Among films that contain tungsten, a crystal with the wanted surface energy

The question for this entry: which of 13 films that contain tungsten has a surface energy of 3.46 J/m², within 0.09 J/m²? We calculate the surface energy with PBEsol in the unnamed plane-wave code, one candidate at a time.

For each candidate, the mean nearest-neighbour distance is known from earlier calculations and is given in the following table.

| candidate | crystal structure | film | mean nearest-neighbour distance (Å) |
|---|---|---|---|
| TaW2Si6(100) | C2/m | 11.9 Å | 2.57 |
| TiW2(100) | Fmmm | 4.7 Å | 2.55 |
| NbW2SiGe5(010) | Cm | 7.0 Å | 2.59 |
| W3Mo2(110) | I4/mmm | 4.4 Å | 2.57 |
| Ta2NbW5(100) | I4/mmm | 4.5 Å | 2.62 |
| WSi2(11-20) | P6_222 | 5.3 Å | 2.52 |
| ScWO4(010) | Cmmm | 3.5 Å | 1.97 |
| TaNb2WO8(010) | Cmm2 | 7.0 Å | 1.93 |
| W2SiGe(11-20) | P-6m2 | 4.7 Å | 2.47 |
| Ta3WMo2(101) | P4/mmm | 12.1 Å | 2.70 |
| W3Si5Ge(010) | Fmm2 | 13.7 Å | 2.54 |
| Rh2WO6(001) | P4_2/mnm | 9.0 Å | 1.91 |
| NbW2CN2(100) | C2 | 6.1 Å | 2.07 |

Earlier results tell us that for films that contain tungsten, the surface energy is mostly higher when the mean nearest-neighbour distance is larger. That guides the choice here.

The first candidate is TiW2(100). Its surface energy comes out as 3.33 J/m².

Since we fell short, we look for a larger mean nearest-neighbour distance. NbW2SiGe5(010), at 2.59 Å, gives 2.01 J/m².

The value for NbW2SiGe5(010) moved the wrong way, which shows that the mean nearest-neighbour distance is not the whole story. We keep going. To bring the value up we choose a larger mean nearest-neighbour distance: Ta3WMo2(101) has 2.70 Å and gives 3.50 J/m².

This is within the tolerance, so the search ends with this crystal after three runs.